We look for the thickness of a film with (100) faces at which Zn2AgBO4 (I-42m) has a minimum direct gap of 0.696 eV. A deviation of up to 0.008 eV is accepted. The calculations use PBEsol in VASP. The available settings are limited to 4.7, 7.1, 9.5 and 11.8 Å.

The search starts at 7.1 Å. The result is 0.807 eV. The first value lies above the target. One run cannot tell which way to move. A second run at 11.8 Å gives 0.674 eV. The results at 7.1 Å and 11.8 Å bracket the target. So 9.5 Å, between these two, is tried next. It gives 0.695 eV. The result falls inside the tolerance. The search is complete.

Here is the complete list of runs described above. They appear in the order in which they were carried out.

| thickness (Å) | minimum direct gap (eV) |
|---|---|
| 7.1 | 0.807 |
| 11.8 | 0.674 |
| 9.5 | 0.695 |